Which of the crystals of three elements has the wanted minimum optical phonon frequency

I search 9 crystals of three elements for a minimum optical phonon frequency of 54.86 cm⁻¹, allowing 3.00 cm⁻¹. One candidate at a time, I compute the minimum optical phonon frequency with PBEsol+D3 in GPAW. I start from the volumes per atom found in earlier calculations, listed here for each candidate.

```
candidate,volume per atom (Å³)
Cd2SeS (P-6m2),20.8
CsZnCl3 (cubic perovskite),24.1
GaAlP2 (P-4m2),20.3
GaInSe2 (R3m),25.6
NaBeSb (P6_3/mmc),21.9
GaBP2 (R3m),15.7
Ga2SeS (P-6m2),22.4
Zn3Te2Se (I-4m2),25.2
GaInS2 (R3m),22.7
```

In earlier results for crystals of three elements, the minimum optical phonon frequency is mostly lower when the volume per atom is larger. This tells me which candidate to try.

1. The first candidate is Ga2SeS. Its minimum optical phonon frequency is 24.38 cm⁻¹.
2. The result is below the target. Next I try GaAlP2, whose volume per atom is smaller (20.3 Å³), and obtain 111.57 cm⁻¹.
3. I draw a straight line through the last two results. It meets the target at a volume per atom near 21.7 Å³, so I take NaBeSb, with 21.9 Å³, and get 53.16 cm⁻¹.

This crystal is the answer, and I need no further candidates.